## Search among crystals that contain sulfur for a target mean nearest-neighbour distance

Among 13 crystals that contain sulfur, a mean nearest-neighbour distance of 1.73 Å (tolerance 0.05 Å) is sought. Each candidate is calculated in turn with PBEsol using VASP.

Known values of mean atomic mass for the candidates:

| candidate | structure | mean atomic mass (u) |
|---|---|---|
| MnCrSeS | P3m1 | 54.5 |
| Cd5PbSe3S3 | P3m1 | 91.9 |
| Cd7Se6S | Imm2 | 92.3 |
| MgCd2S3 | P3m1 | 57.6 |
| Zn2GaAgS4 | I-4 | 54.6 |
| Sn5TeSe2S2 | Imm2 | 94.3 |
| Cd2Pb6Se5S3 | Pm | 122.4 |
| WSO6 | P42_12 | 39.0 |
| ZnHgS2 | P4/mmm | 82.5 |
| Cd3HgTe3S | Cm | 119.1 |
| NaLiH2S2 | Pm | 16.0 |
| ZnSO4 | Pnma | 26.9 |
| ZrHfS | Imm2 | 100.6 |

Among crystals that contain sulfur, a higher mean atomic mass mostly goes with a larger mean nearest-neighbour distance, according to earlier results. The search uses this.

1. The first candidate is ZnHgS2, with a calculated mean nearest-neighbour distance of 2.61 Å.
2. The value is above the target, so NaLiH2S2 comes next. Its mean atomic mass, 16.0 u, is lower, and its result is 1.78 Å.

This is the crystal sought, and the search ends.